We search for the share of In replaced by Al that brings the lattice parameter b of GaIn3TeSe3 (Cm) to 3.888 Å, allowing 0.010 Å, using PBE+D3(BJ) in VASP 6.6.1. Runs are possible only at 0, 33.3, 66.7 and 100 %, so the answer is limited to these settings.

The search begins at 33.3 %, which gives 3.968 Å.

This is too high, and one run does not show which way to go. A second run at 0 % gives 4.058 Å.

From the last two runs, a linear estimate gives 63 %. At 66.7 %, the closest available setting, the result is 3.889 Å.

This meets the target: at 66.7 % the value is 3.889 Å, after three runs.